# The effective hole mass of AsI3 (R-3) as a function of pressure

The aim is the pressure that brings the effective hole mass of AsI3 (R-3) to 1.003 mₑ within 0.020 mₑ. The calculations use PBEsol+D3 in GPAW 26.7.0. The calculations start from structures previously relaxed with r2SCAN+D3(BJ). Calculations are available only at 0, 0.5, 1 and 1.5 GPa.

A first run at 0 GPa returns 1.165 mₑ. Because the first run, at the end of the range, produced a value above the target, the search continued on the only side left. The run at 1 GPa gave 0.918 mₑ. From the last two runs, a linear estimate puts the target at about 0.66 GPa. The closest available setting is 0.5 GPa, which gives 0.991 mₑ. This value falls within the tolerance, and no further runs are needed.